Pressure as a control parameter for the density of SrEuZrHfO6 (F-43m)

The question addressed here is the pressure needed for the density of SrEuZrHfO6 (F-43m) to reach 7.25 g/cm³ within 0.01 g/cm³. It is answered by MACE-MPA-0+D3(BJ) calculations run in MACE. Calculations are available only at 0, 2, 4 and 6 GPa.

The initial run is made at 0 GPa and gives 7.06 g/cm³.

It is known that pressure raises the density. Given a result that is too low, the search continued with 2 GPa, which gave 7.15 g/cm³.

A straight line through the previous two results crosses the target at about 4.2 GPa. Taking the nearest available setting, 4 GPa, yields 7.23 g/cm³.

The result approached the target but did not reach it. A further step to 6 GPa gives 7.30 g/cm³.

No available setting meets the tolerance. The results for 4 GPa and 6 GPa, which are neighbours, bracket the target of 7.25 g/cm³ without reaching it. Of the two, 4 GPa comes closest at 7.23 g/cm³. Linear interpolation places the target at about 4.6 GPa.